Finding the thickness of a film with (100) faces that gives NbSiAs (P4/nmm) a chosen density of states near the Fermi level

For NbSiAs (P4/nmm), we look for the thickness of a film with (100) faces at which the density of states near the Fermi level equals 0.74 states/eV per atom within 0.02 states/eV per atom. Each run uses r2SCAN in VASP 6.6.1. The geometries rest on PBE, with which we relax each crystal before the calculations reported here. The setting must come from the list 5.3, 7, 8.8 and 10.5 Å, as these are the only values at which a run is possible.

A first calculation at 10.5 Å returns 0.37 states/eV per atom. An extreme setting starts the search, and its result falls short of the target. This leaves candidates on one side only. Among them, 8.8 Å comes next and gives 0.45 states/eV per atom. We continue in the same direction, since the last step does not go far enough, and run at 7 Å. This gives 0.52 states/eV per atom. The last step goes the right way but not far enough, so we move on to 5.3 Å. It gives 0.73 states/eV per atom. Here the result reaches the target of 0.74 states/eV per atom within the tolerance, and the search ends.